Calculations with G0W0@PBEsol in VASP are used to track down the biaxial strain in the (001) plane at which the band gap of ZnSe (zinc blende) comes to 1.994 eV, allowing a margin of 0.009 eV. All values refer to crystal structures that were relaxed beforehand with PBE. Because runs can only be performed at -1, -0.5, 0, +0.5 and +1 %, the question comes down to choosing among these settings.

At 0 %, the opening run comes out at 2.060 eV.

Since the value is too high and the direction is not yet known, a second run is made at −1 %. It yields 2.075 eV.

Going that way made things worse, so the search switches sides and lands at +0.5 %, with a result of 2.011 eV.

Fitting a straight line to the last two points puts the target near +0.90 %. At +1 %, the nearest setting available, the result is 1.965 eV.

No available setting delivers the target of 1.994 eV within the tolerance. It lies between the results of the neighbouring settings +0.5 % and +1 %, of which +0.5 % is closer at 2.011 eV. Drawing a straight line between those two results suggests the target would be met at around +0.68 %.